### Adjusting strain along [110] under uniaxial stress to obtain a given mean nearest-neighbour distance for MgHg4Te4Se (I-4)

Aim: the strain along [110] under uniaxial stress that brings the mean nearest-neighbour distance of MgHg4Te4Se (I-4) to 2.7853 Å, within 0.0004 Å. Method: MACE-MPA-0 in MACE. My calculations are restricted to the settings -1.5, -0.75, 0, +0.75 and +1.5 %, so I cannot evaluate any value in between.

At 0 %, the first calculation yields 2.7832 Å.

So far the value is too low. It is known that stretching a crystal usually moves its atoms apart. I therefore choose +0.75 % as the next setting and obtain 2.7851 Å. That meets the target of 2.7853 Å within the tolerance, and the search ends after two runs.